Share of Ga replaced by Al as a control parameter for the lattice parameter a of Ga4SbAs2P (P-42m)

The share of Ga replaced by Al at which the lattice parameter a of Ga4SbAs2P (P-42m) reaches 5.8126 Å, within 0.0006 Å, was determined from PBE calculations performed with VASP 6.6.1. No runs are possible at settings other than 0, 25, 50, 75 and 100 %.

A first run at 50 % gave 5.8045 Å. The value was too low. To establish the direction of the change, a further run was carried out at 75 %, which gave 5.8038 Å. The result moved away from the target. A run at 25 %, on the other side, gave 5.8072 Å. The last step went in the right direction but not far enough, so 0 % was tried next. It gave 5.8126 Å. At 0 %, the value of 5.8126 Å agrees with the target of 5.8126 Å, so no further runs were needed beyond these four runs.